We sought the pressure at which the mean nearest-neighbour distance of GeSnTeS (P4/mmm) reaches 2.8351 Å to within 0.0040 Å, using r2SCAN calculations in VASP. Runs are available at 0, 2, 4 and 6 GPa and at no other settings.

The first calculation, at 0 GPa, gave 2.9175 Å. The current result was too high, and given that pressure usually brings the atoms closer together, the appropriate next setting was 2 GPa. This run returned 2.8855 Å.

A linear estimate based on the last two runs places the target near 5.1 GPa. We therefore calculated at 6 GPa, the closest available setting, and obtained 2.8335 Å. With this value inside the tolerance, the search was concluded.